In this example we have 14 crystals that contain tin and want to find one whose minimum direct gap is 1.702 eV, within 0.040 eV. The minimum direct gap is calculated for one candidate at a time, using G0W0@PBE in VASP. The structures used here were not relaxed with the same method but had been relaxed beforehand with PBE+D3(BJ).

The table below gives the mean atomic mass of each candidate, a value we already know before the search begins.

| candidate | mean atomic mass (u) |
|---|---|
| Sn2SeS3 (Cm) | 68.8 |
| HfSnSe4 (P-3m1) | 102.2 |
| Sn2Se3S (P3m1) | 84.4 |
| CdSnS2 (R3m) | 73.8 |
| SnSeS (Cc) | 76.6 |
| PtSnSe2S2 (P2/m) | 89.3 |
| PtSnS4 (P2/m) | 73.7 |
| HfSn2S6 (P-3m1) | 67.6 |
| ZrSnO4 (P-3m1) | 45.7 |
| Sn3Se4S2 (C2/m) | 81.8 |
| SnSeS (P2_1/m) | 76.6 |
| SnSeS (C2/m) | 76.6 |
| SnNCl (P3m1) | 56.1 |
| PtSnS4 (C2/m) | 73.7 |

We can let earlier results guide the search. Among crystals that contain tin, those with a higher mean atomic mass have mostly shown a smaller minimum direct gap.

For CdSnS2, the first candidate, the result is 1.257 eV.

Since the result is too low, the next candidate should have a lower mean atomic mass. HfSn2S6, at 67.6 u, gives 2.349 eV.

Since the result is too high, the next candidate should have a higher mean atomic mass. PtSnS4 (P2/m), at 73.7 u, gives 1.715 eV.

This crystal therefore meets the target of 1.702 eV within the tolerance, and the search stops after three runs.